### Searching crystals of space group P4/mmm that contain tin for a target formation energy

Among 11 crystals of space group P4/mmm that contain tin, the crystal with a formation energy of -0.36 eV/atom, within 0.03 eV/atom, was searched for by calculating candidates individually with PET-OMat-S in UPET 0.3.1.

For reference, the previously calculated mean nearest-neighbour distance of each candidate is given in the table.

| candidate | mean nearest-neighbour distance (Å) |
|---|---|
| Cs2SnPbBr6 | 3.21 |
| RbLaSn2S6 | 2.73 |
| NiPd2Sn | 2.79 |
| RbKSn2I6 | 3.39 |
| Ti2Fe4SnC | 2.45 |
| LaSnPb2 | 3.47 |
| Zn3SnTe4 | 2.87 |
| BaSn2PbSe6 | 2.87 |
| SnPbSeS | 3.02 |
| TiMnCo4Sn2 | 2.62 |
| CsLaSn2S6 | 2.73 |

Among crystals of space group P4/mmm that contain tin, earlier results show that a larger mean nearest-neighbour distance generally goes with a lower formation energy. This trend guided the choice of candidates.

SnPbSeS was calculated first, with a formation energy of -0.48 eV/atom.

To raise the value, a candidate with a smaller mean nearest-neighbour distance was selected. BaSn2PbSe6, with 2.87 Å, gave -0.47 eV/atom.

Since the value was too low, NiPd2Sn was calculated next, its mean nearest-neighbour distance of 2.79 Å being smaller. The result was -0.37 eV/atom.

This crystal thus satisfies the target of -0.36 eV/atom and concludes the search.